Our aim is a volume per atom of 13.31 Å³ for NiPt (WC type), within 0.01 Å³, by choosing the strain along [0001] under uniaxial stress. We find the right setting through vdW-DF-C09 calculations done with SIESTA 5.4.2. The settings open to us are limited to 0, +1.2, +2.4 and +3.6 %, so only these can be considered.

A first run at 0 % gives a value of 13.14 Å³. We know that stretching a crystal usually gives it more volume. With the current value too low, this points to +1.2 % as the next setting, and the run there gives 13.21 Å³. A straight line through the last two runs reaches the target at about +2.9 %. The nearest setting available is +2.4 %, which gives 13.30 Å³. The result is within the tolerance of the target value, so no further runs are needed. In total the search took three runs.